Which of the 13 crystals of space group I4/mmm has a formation energy within 0.080 eV/atom of -0.503 eV/atom? I calculated the candidates in turn with PBE, using VASP. Earlier calculations provide the mean nearest-neighbour distance for every candidate, as shown in the following table.

| candidate | mean nearest-neighbour distance (Å) |
|---|---|
| Ti2Ag | 2.841 |
| Li2AgF3 | 2.010 |
| SrIn2Si2 | 2.797 |
| CoIr2Si6 | 2.401 |
| Al2Co2Ag | 2.534 |
| Hg2WO4 | 2.146 |
| YMnBi2 | 3.041 |
| SrMnSn2 | 2.995 |
| CaPd2As2 | 2.679 |
| La2NiO4 | 2.154 |
| Li3Al | 2.841 |
| YGaIn2N4 | 2.183 |
| Hf2NbMo2C5 | 2.212 |

Earlier results for crystals of space group I4/mmm show that those with a larger mean nearest-neighbour distance mostly also have a higher formation energy, and this is used to guide the choice of candidates.

For the first candidate, Hg2WO4, the formation energy comes out as -1.098 eV/atom.

The value is too low. Moving to a larger mean nearest-neighbour distance, the next candidate was CoIr2Si6, with 2.401 Å, and it gave -0.479 eV/atom.

This crystal is accordingly the one that was being looked for, and no further candidates need to be examined.